### Finding the biaxial strain in the (0001) plane at which TaCuS2 (P6_3mc) reaches a set in-plane stress

Using PET-OMAD-S in UPET 0.3.1, runs at several settings of biaxial strain in the (0001) plane are made until the in-plane stress of TaCuS2 (P6_3mc) lies within 0.60 GPa of -5.66 GPa. Results can be obtained for -3, -1.5, +1.5 and +3 %, and for no other settings.

A first calculation at +3 % yields 5.85 GPa. Known from physics: more stretching needs more tensile stress. With the current value too high, the search moves to -1.5 % and obtains -2.86 GPa. Next comes -3 %, the available setting nearest to -2.9 %, where a straight line through the last two runs reaches the target. It gives -5.87 GPa. Since this lies within the tolerance of the target value, no further runs are needed.